W3MoSe4S4 (Cm): the biaxial strain in the (100) plane needed for a target effective hole mass

This search finds the biaxial strain in the (100) plane that gives W3MoSe4S4 (Cm) an effective hole mass of 0.705 mₑ, within 0.008 mₑ. Each run is a PBE+D3(BJ) calculation in VASP. No setting other than -1.6, -0.8, 0, +0.8 and +1.6 % can be run.

The first run, at 0 %, gives 0.780 mₑ. The value lies above the target. With one point the direction is unknown, so a second run follows at −0.8 %, giving 0.825 mₑ.

Drawing a straight line through the last two points puts the target near +1.33 %. At +1.6 %, the nearest available setting, the value is 0.710 mₑ. That result meets the target of 0.705 mₑ within the tolerance. The search stops after three runs.